This search looks for the biaxial strain in the (001) plane that brings the volume per atom of Ir (fcc) to 14.387 Å³. A deviation of up to 0.040 Å³ is accepted. All runs use MEAM in LAMMPS. Runs were possible only at the settings -1.5, 0, +1.5 and +3 %.

A first calculation at 0 % returns 14.156 Å³. The result so far is too low. It is known that stretching a crystal usually gives it more volume. The next run therefore uses +1.5 %. It gives 14.397 Å³. The result falls within the tolerance. In total, the search took two runs.